For Mg3As2 (Pn-3m), the biaxial strain in the (001) plane was sought at which the volume per atom equalled 23.226 Å³ to within 0.040 Å³. All runs used PET-OMat-S+D3(BJ) in UPET. No runs could be made outside the settings 0, +0.8, +1.6 and +2.4 %.

The search started at 0 %, which gave 22.993 Å³. The last result was too low. The next setting, +0.8 %, was chosen on the side indicated by the fact that stretching a crystal usually gives it more volume. It gave 23.237 Å³. The result met the target of 23.226 Å³ within the tolerance, so no further runs were made. The runs, interpolated, gave about +0.764 % as the setting for exactly 23.226 Å³.